Searching crystals of four elements for a target mean nearest-neighbour distance

Goal: find which of 11 crystals of four elements comes to a mean nearest-neighbour distance of 2.6666 Å, within 0.0400 Å. I ran PET-OMAD-S in UPET 0.3.1, one candidate after another.

This table gives the mean atomic mass of each candidate, known before the search.

| candidate | structure | mean atomic mass (u) |
|---|---|---|
| Sr2HfTiO6 | Fm-3m | 49.76 |
| Al8TeSe3O8 | C2/m | 35.42 |
| AlCuAgPt | P4/mmm | 98.37 |
| MgBe2PN | C2/m | 17.46 |
| Ta2V2SiC3 | R3m | 65.99 |
| ScGa2B3N6 | P3m1 | 25.07 |
| ScCdPS | R3m | 55.10 |
| ScAlIn2N4 | R-3m | 44.70 |
| Y3Mg3Ag2Au | Amm2 | 83.59 |
| SrGa2CdPd | P4/nmm | 89.18 |
| LaLuV2O8 | I-4m2 | 45.31 |

In earlier results for crystals of four elements, the mean nearest-neighbour distance is mostly larger when the mean atomic mass is higher. This trend guides the choice. For ScCdPS, the first one I calculated, the mean nearest-neighbour distance is 2.4813 Å. Too low. I moved to Ta2V2SiC3, whose mean atomic mass is higher at 65.99 u, and got 2.1673 Å. Ta2V2SiC3 did not follow the rule of thumb and moved away from the target, so mean atomic mass alone does not decide it. The search goes on. To bring the value up I chose AlCuAgPt, with a higher mean atomic mass (98.37 u). It gives 2.6424 Å. AlCuAgPt meets the target with 2.6424 Å, after three runs.